### Finding the pressure that gives Hf2GeSnO8 (Immm) the wanted lattice parameter b

We want to find the pressure at which Hf2GeSnO8 (Immm) has a lattice parameter b of 6.61 Å, within 0.01 Å. The runs are done with PBE in CP2K 2026.2. Keep in mind that calculations are available only at 0, 2.5, 5, 7.5 and 10 GPa, so the answer has to be one of these settings.

The first run, at 0 GPa, gives 6.71 Å. So far the result is too high. Recall that pressure usually shortens the lattice parameters. Following that, we try 2.5 GPa next and obtain 6.67 Å. Since the last step helped but did not reach the target, we push on to 5 GPa and get 6.64 Å. From the last two runs, a linear estimate gives roughly 7.5 GPa. The closest available choice is 7.5 GPa, where we find 6.61 Å. That is within the tolerance, which ends the search after four runs.

To close, the table shows all runs in the order in which they were made.

```json
[
  {"pressure (GPa)": 0, "b (Å)": 6.71},
  {"pressure (GPa)": 2.5, "b (Å)": 6.67},
  {"pressure (GPa)": 5, "b (Å)": 6.64},
  {"pressure (GPa)": 7.5, "b (Å)": 6.61}
]
```